The uniaxial stress of SiSnPbC (Pmm2) depends on the strain along [010] under uniaxial stress. We look for the strain along [010] under uniaxial stress at which it equals -1.96 GPa, within 0.20 GPa. All runs use rev-vdW-DF2 in VASP. Only the settings -2, -1, +1 and +2 % are available for the calculations.

Step 1: run at +2 %. The value is 1.55 GPa. Physics helps here: more stretching needs more tensile stress. The current value is too high. So we move to +1 %. Its result is 0.82 GPa. A straight line through the last two runs reaches the target at about -2.8 %. The nearest available setting is -2 %. It gives -1.92 GPa. The tolerance is met. The search took three runs.

All runs from this exercise are collected in the following table. The order is the order of calculation.

```
strain (%)  uniaxial stress (GPa)
2                            1.55
1                            0.82
-2                          -1.92
```